Among 10 crystals of space group P6_3mc, a crystal with an elastic constant C12 of 102.9 GPa ± 3.0 GPa is sought. Candidates are calculated one after another using UPET at the PET-OMat-S level.

Earlier calculations provide the volume per atom for every candidate, as shown below.

```
candidate  volume per atom (Å³)
Ga4SbAs3                  25.32
TiGeC2                    12.88
RuBC                       8.51
Ga2InSb3                  32.24
SiSn                      27.98
TaCrAlC                   13.04
ScGaAu                    18.67
Ga4SbP3                   22.94
Ga4SbN3                   15.56
MoGe2C3                   12.51
```

Earlier results for crystals of space group P6_3mc show that those with a larger volume per atom mostly have a lower elastic constant C12. This is used to guide the choice of candidates. Ga4SbAs3 was calculated first and yielded 33.8 GPa. Being below the target, the result points to a smaller volume per atom. For TaCrAlC (volume per atom 13.04 Å³), the calculation gave 85.1 GPa. Joining the last two results by a straight line, the target corresponds to a volume per atom of approximately 8.78 Å³. The calculation for RuBC, the nearest remaining candidate at 8.51 Å³, gave 174.3 GPa. A straight line through the last two results put the target at a volume per atom of about 12.14 Å³. Of the remaining candidates, MoGe2C3 came nearest (12.51 Å³) and gave 119.0 GPa. A linear estimate from the last two points places the target near a volume per atom of 13.67 Å³. The closest remaining candidate is TiGeC2, at 12.88 Å³, which yielded 104.4 GPa. The target of 102.9 GPa is thereby met within the tolerance, and this crystal is identified as the one sought.